Using PBEsol in Quantum ESPRESSO, we search for the pressure that brings the bulk modulus of Si (diamond) to 101.47 GPa, accepting any result within 2.00 GPa. The calculations can be done at 0, 2, 4, 6 and 8 GPa and at no other settings.

The first run, at 8 GPa, gives 126.05 GPa. The first run already used the setting at the end of the range, and its value came out too high. Only settings on one side remain, so the next run used 6 GPa, which gave 118.29 GPa.

Drawing a straight line through the last two results puts the target at roughly 1.7 GPa. The next run was therefore at 2 GPa, the nearest available setting, and gives 102.23 GPa. This lies close enough to the target value of 101.47 GPa, so no further runs are needed.